A search among crystals that contain sulfur for a chosen Young's modulus

Which of 10 crystals that contain sulfur has a Young's modulus of 59.83 GPa, within 1.00 GPa? The Young's modulus is calculated for one candidate at a time, with Stillinger-Weber in LAMMPS 22 Jul 2025.

We start from earlier calculations. They give the following mean nearest-neighbour distance for the candidates.

| candidate | structure | mean nearest-neighbour distance (Å) |
|---|---|---|
| Hg4Te2SeS | P1 | 2.6285 |
| Zn5TeSe2S2 | R3m | 2.4230 |
| Zn2Hg2TeSe2S | R3m | 2.5098 |
| Cd2HgTe2S | P3m1 | 2.6606 |
| ZnHg2SeS2 | Imm2 | 2.4413 |
| Cd8Te4Se3S | P3m1 | 2.6407 |
| ZnCd4TeS4 | I-4m2 | 2.5097 |
| Zn8Te4SeS3 | I-4m2 | 2.4582 |
| Zn4Cd4Te7S | Cm | 2.6199 |
| Zn7Te2Se2S3 | Imm2 | 2.4318 |

We can use a trend here. Earlier results for crystals that contain sulfur show that the Young's modulus is mostly lower where the mean nearest-neighbour distance is larger. This points to the next candidate. For ZnCd4TeS4, the first candidate, the calculation gives 78.15 GPa. The value is above the target. Next is Zn4Cd4Te7S, with a larger mean nearest-neighbour distance of 2.6199 Å. It gives 59.90 GPa. Close enough. This is the crystal with a result near 59.83 GPa, and no more candidates are needed.